For Ga5InN6 (P31m), the mean nearest-neighbour distance depends on the biaxial strain in the (10-10) plane. The aim is a mean nearest-neighbour distance of 1.944 Å, within 0.002 Å. We calculate it with PET-MAD-S 1.6+D3(BJ) in UPET. The choice of setting is limited. A run can be made at -2, -1, 0, +1 and +2 % only.

A first calculation at +1 % yields 1.962 Å.

So far the result is too high. It is known that stretching a crystal usually moves its atoms apart. The search therefore moves to 0 %. The value there is 1.953 Å.

A linear estimate from the last two results points to about -1.0 %. We take the closest setting, -1 %, and obtain 1.944 Å.

This is within the tolerance. No further run is needed.